### The biaxial strain in its plane at which HfVSe4 (single layer) reaches the wanted density of states near the Fermi level

The question was which biaxial strain in its plane brings the density of states near the Fermi level of HfVSe4 (single layer) to 0.471 states/eV per atom, give or take 0.004 states/eV per atom. I answered it with PBEsol runs in GPAW. Keep in mind that the settings are limited to 0, +1, +2 and +4 %.

The starting point was 0 %, which gave 0.462 states/eV per atom. The first run used a setting at one end of the range, and its value was too low. So only settings on one side are left. Next I tried +1 %. It gives 0.472 states/eV per atom. This lies within the tolerance of the target. The search took two runs.